One candidate at a time, the volume per atom of 13 crystals of space group P3m1 is calculated with PBEsol in Quantum ESPRESSO until one comes to 27.2 Å³ within 0.9 Å³.

Each candidate's mean atomic mass is known in advance:

```
candidate  mean atomic mass (u)
CdSnSb2                     119
Ti2NbW3N6                    69
HgSnPbS3                    104
Cd2SeS                       84
LaFeO3                       49
YGaN2                        47
Hg3Te2S                     148
TiAl                         37
KAgB2H8                      15
SiPb3                       162
ZrGeC2                       47
InB2As3                      60
Mg2TeS                       52
```

For crystals of space group P3m1, earlier data link a higher mean atomic mass to a larger volume per atom in most cases, and this steers the selection. The search starts with SiPb3, which gives 34.9 Å³. Too high, so the search moves to a lower mean atomic mass and takes CdSnSb2, with 119 u. The result is 34.2 Å³. As the value is above the target, Cd2SeS is chosen next for its lower mean atomic mass of 84 u. It yields 26.5 Å³. That matches the target of 27.2 Å³ within the tolerance, so this is the crystal looked for, found after three runs.